Which of the 9 sheets that contain molybdenum has a work function of 4.626 eV, to within 0.060 eV? Calculations with LDA in SIESTA answer this, taking one candidate at a time. Values of mean nearest-neighbour distance for the candidates, from earlier calculations:

```
candidate          form  mean nearest-neighbour distance (Å)
NbMoS4     single layer                               2.4075
MoTeSe         3 layers                               2.6251
MoSnSe4    single layer                               2.5701
ReMoTe4    single layer                               2.6905
ReMoSe4    single layer                               2.5118
TaMoSe3S   single layer                               2.4685
TaMoSe4        2 layers                               2.5504
MoSnS4         2 layers                               2.4264
MoTe2          2 layers                               2.7309
```

Rule from earlier results, limited to sheets that contain molybdenum: a larger mean nearest-neighbour distance mostly goes with a smaller work function. This rule guides the choice.

1. Starting with NbMoS4, the calculated work function is 6.275 eV.
2. The value is above the target, which calls for a larger mean nearest-neighbour distance. MoTe2, at 2.7309 Å, gives 4.650 eV.

With this result the crystal matches the target of 4.626 eV within the tolerance, and the search stops.